At what biaxial strain in the (0001) plane does the elastic constant C12 of YScGaN3 (P3m1) reach 157.6 GPa, to within 1.0 GPa? This question is addressed here by calculations with PBEsol in Quantum ESPRESSO. The set of settings at which calculations were possible is limited to -2.25, -1.5, -0.75 and 0 %.

The starting point is −2.25 %, for which the calculation returns 165.7 GPa. A value that is too high at an extreme setting leaves only one direction open. Accordingly, −1.5 % was examined next, and it gave 157.3 GPa. This value meets the target of 157.6 GPa within the tolerance, so no further runs are required.